## The volume per atom of In2AsP (P-4m2) as a function of biaxial strain in the (001) plane

I now ask what biaxial strain in the (001) plane brings the volume per atom of In2AsP (P-4m2) to 25.94 Å³, allowing a tolerance of 0.03 Å³. To find out, I carried out a series of LDA calculations in Quantum ESPRESSO. Calculations are available only at the following settings: -1, 0, +1 and +2 %.

The first run, at +1 %, gives 26.17 Å³. The search has so far produced a value that is too high. As stretching a crystal usually gives it more volume, the setting to try next is -1 %. Its result is 25.71 Å³. A straight line through the last two runs reaches the target at about 0.0 %. The nearest available setting is 0 %, and there I obtain 25.94 Å³. This meets the target of 25.94 Å³ within the tolerance, which concludes the search.